## Choosing among films with (11-20) faces by their ionisation energies

We search 11 films with (11-20) faces for an ionisation energy of 5.6 eV, allowing 0.1 eV. The candidates are calculated one after another with PBEsol, using Quantum ESPRESSO. All crystal structures had first been relaxed with PBE, and the calculations start from these.

For each candidate the band gap is already known from earlier calculations:

| candidate | crystal structure | film | band gap (eV) |
|---|---|---|---|
| LaYO3(11-20) | P3m1 | 7.6 Å | 2.882 |
| GaInAsP(11-20) | P3m1 | 4.1 Å | 1.850 |
| TiSiC2(11-20) | R3m | 9.6 Å | 0.741 |
| CdZnS2(11-20) | P3m1 | 8.0 Å | 2.022 |
| Cd5Te4Se(11-20) | R3m | 9.2 Å | 1.271 |
| Sr4HN2F(11-20) | – | 8 Å, H at the surface | 0.983 |
| GaAlP2(11-20) | R3m | 7.8 Å | 1.278 |
| GeTe(11-20) | R3m | 4.2 Å | 0.518 |
| BaSrO2(11-20) | R-3m | 9.6 Å | 1.514 |
| ScAgS2(11-20) | R3m | 7.5 Å | 1.747 |
| YAlO3(11-20) | R-3c | 10.6 Å | 3.975 |

Earlier results for films with (11-20) faces show that those with a larger band gap mostly have a higher ionisation energy. This guides the choice.

We begin with CdZnS2(11-20). Its ionisation energy comes out as 6.2 eV. The value exceeds the target, which points to a crystal with a smaller band gap. BaSrO2(11-20) has 1.514 eV, and its calculation gives 2.8 eV. The linear estimate from the last two results is a band gap of about 1.932 eV. Of the crystals left, GaInAsP(11-20), at 1.850 eV, is nearest, and it gives 5.6 eV. The search is therefore complete after three runs, and this crystal is the answer.